The task was to identify which of 8 crystals of space group Cm that contain selenium has a band gap of 0.34 eV within 0.08 eV. The band gap was computed successively for individual candidates with mBJ in VASP 6.6.1. Structural relaxation had been carried out beforehand using PBEsol.

The known values of the mean atomic mass for the candidates are given in the following table.

| candidate | mean atomic mass (u) |
|---|---|
| MgHg3Se2S2 | 106 |
| Cd2SeS | 84 |
| Zn2SeS | 60 |
| Sn2Bi2Te4Se | 138 |
| Bi2Sb2Te5Se | 138 |
| Hg2SeS | 128 |
| CsK3Se2S4 | 54 |
| CsK3Se6 | 72 |

Among crystals of space group Cm that contain selenium, a higher mean atomic mass has mostly been found together with a smaller band gap in earlier results, and the selection of candidates was guided accordingly. We began with CsK3Se2S4, for which the band gap is 1.96 eV. As the result exceeds the target, we turned to a crystal with a higher mean atomic mass, namely Cd2SeS (84 u), which yields 2.23 eV. The outcome for Cd2SeS does not follow the rule of thumb, suggesting that the mean atomic mass accounts for only part of the variation. Since the result is too high, Sn2Bi2Te4Se, whose mean atomic mass is higher at 138 u, was calculated next, giving 0.00 eV. A straight line through the two most recent results meets the target at a mean atomic mass near 130 u. The nearest remaining candidate, Hg2SeS with 128 u, gives 0.34 eV. As this value matches the target within the tolerance, the search ends with this crystal, after four runs in total.